How I found the strain along [110] under uniaxial stress for a chosen transverse strain in TiCdCu2Te4 (I-42m)

At what strain along [110] under uniaxial stress does TiCdCu2Te4 (I-42m) reach a transverse strain of 0.353 %, within 0.040 %? I worked it out with PBE calculations in VASP 6.6.1. The only settings I can do runs at are -1, -0.5, +0.5 and +1 %.

At -0.5 % the first calculation gives 0.175 %. So far the value is too low. We know that a crystal that is stretched in one direction usually shrinks across it, so the next setting I tried was -1 %. It gave 0.352 %. That is within the tolerance, so I stopped there.